Which biaxial strain in the (0001) plane gives SrCa2As2 (P-3m1) the wanted maximum zone-centre phonon frequency without LO shift

At what biaxial strain in the (0001) plane does the maximum zone-centre phonon frequency without LO shift of SrCa2As2 (P-3m1) reach 215.43 cm⁻¹, within 1.00 cm⁻¹? Calculations with r2SCAN+D3(BJ)-ATM in the unnamed code answer this. Runs are available only at -2.4, -1.2, 0, +1.2 and +2.4 %.

The first run, at +2.4 %, gives 209.20 cm⁻¹. The first run sat at the edge of the available settings. It came out too low. Settings on only one side are left to try. The run with +1.2 % gives 216.04 cm⁻¹. This lies close enough to the target of 215.43 cm⁻¹. The search stops after two runs.